Which of 9 crystals that contain zinc has a Debye temperature of 209.3 K within 8.0 K? Candidates calculated in turn with MACE-MPA-0+D3(BJ) using MACE.

Candidates with their mean nearest-neighbour distance, as calculated before:

| candidate | mean nearest-neighbour distance (Å) |
|---|---|
| MgZnSi2O6 (R3) | 1.82 |
| Zn2Cd4SeS5 (P3m1) | 2.45 |
| CsZnCl3 (cubic perovskite) | 2.70 |
| Mg2ZnCd2S5 (Imm2) | 2.43 |
| ScZn3InO6 (R3m) | 2.01 |
| ZnAl4As4Se (R3m) | 2.44 |
| Zn3CdO4 (Amm2) | 2.00 |
| HgZnTe2 (R3m) | 2.70 |
| Zn2Ag4Si2S5O3 (P1) | 2.02 |

Earlier results for crystals that contain zinc show that a larger mean nearest-neighbour distance mostly goes with a lower Debye temperature. This guides the choice of candidates here.

Began with ScZn3InO6, which gives 414.9 K. Above target. The next candidate, Mg2ZnCd2S5, has a larger mean nearest-neighbour distance of 2.43 Å and returns 263.8 K. Too high, so the search moves to a larger mean nearest-neighbour distance. Zn2Cd4SeS5, with 2.45 Å, gives 204.8 K. Accepted as the crystal looked for. Total: three runs.